The task was to find the biaxial strain in the (100) plane that brought the density of Sc2TeS2 (Immm) to 3.683 g/cm³, within 0.020 g/cm³. Calculations were done with PBEsol in Quantum ESPRESSO 7.5. The available runs covered 0, +1.5, +3 and +4.5 % and no other settings.

We started at 0 %, which gave 3.887 g/cm³. Because stretching a crystal usually lowers its density, and the value so far was too high, we moved to +1.5 %. It gave 3.803 g/cm³. A linear estimate from the last two runs put the target near +3.6 %, so we ran at +3 %, the closest setting available. It gave 3.719 g/cm³. The previous step fell short, so +4.5 %, further along, came next. It gave 3.636 g/cm³. Between the neighbouring settings +3 % and +4.5 % the result passed the target of 3.683 g/cm³, but both values were outside the tolerance. We therefore recorded +3 %, whose value of 3.719 g/cm³ was closest, and noted that a straight line between the two results reached the target at about +3.7 %.